We determine, with r2SCAN calculations in VASP 6.6.1, the strain along [100] under uniaxial stress that brings the uniaxial stress of FeCoNi2B4 (Pm) to -5.844 GPa within 1.000 GPa. Calculations are available only at -3, -1.5, +1.5 and +3 %.

The search begins at +1.5 %, with a result of 5.388 GPa. It is known that more stretching needs more tensile stress. With the value so far too high, the search moves to -3 %, which yields -12.841 GPa.

From a linear estimate through the last two points, the target lies at about -1.3 %. The run at the nearest available setting, -1.5 %, gives -6.094 GPa. This run is within the tolerance, and the search concludes after three runs.